Among 11 crystals that contain cadmium, we searched for one with a minimum optical phonon frequency of 42.31 cm⁻¹ to within 3.00 cm⁻¹. Each candidate was calculated in turn with r2SCAN+D3(BJ)-ATM as implemented in the unnamed plane-wave code.

The table below lists the volume per atom of each candidate, taken from earlier calculations.

```
candidate          volume per atom (Å³)
CdGeO3 (R-3)                     11.253
CdCl2 (R-3m)                     25.031
MgZn2Cd3O6 (P31m)                13.826
AlCdNO (Pmc2_1)                  12.654
CdS (wurtzite)                   25.104
ZnCdTe2 (P-4m2)                  31.331
Y2CdS4 (spinel)                  25.135
MgCdSn2P4 (I-4)                  24.956
ZnCd2C3N6 (C2/m)                 12.178
Cd4SeS3 (P3m1)                   25.915
CdZnS2 (P-4m2)                   22.062
```

The search is guided by a trend seen in earlier results for crystals that contain cadmium. In these, a larger volume per atom is mostly accompanied by a lower minimum optical phonon frequency. We started with Y2CdS4, which gave 58.87 cm⁻¹. The last result exceeded the target. We therefore moved to a larger volume per atom and calculated ZnCdTe2 (31.331 Å³), obtaining 43.67 cm⁻¹. It is therefore the crystal that was looked for. The search required two runs.